To locate the biaxial strain in its plane giving a band gap of 0.87 eV (within 0.02 eV) for GeSeS (single layer), a series of HSE06+D3(BJ) calculations was run in VASP 6.6.1. These calculations were performed on structures previously relaxed with PBEsol. The grid of settings comprised -2, -1, 0, +1 and +2 % only.

At 0 %, the initial calculation yielded 0.70 eV. As the first result lay below the target and its dependence on the setting was not yet known, the next run was made at +2 %. This gave 0.88 eV. This was within the tolerance, and the search ended.